## Finding the biaxial strain in the (0001) plane that gives Si (P6_3/mmc) a set volume per atom

We calculate the volume per atom of Si (P6_3/mmc) with spline MEAM in LAMMPS 22 Jul 2025 at several values of the biaxial strain in the (0001) plane until it equals 21.258 Å³ within 0.060 Å³. The search is restricted to the settings 0, +1.2, +2.4 and +3.6 %.

Start at 0 %, which gives 20.068 Å³.

The value is too low. Since stretching a crystal usually gives it more volume, the next setting is +2.4 %, which gives 20.832 Å³.

A straight line through the last two runs reaches the target near +3.7 %. The nearest available setting, +3.6 %, gives 21.219 Å³.

This meets the target: +3.6 % gives 21.219 Å³, after three runs.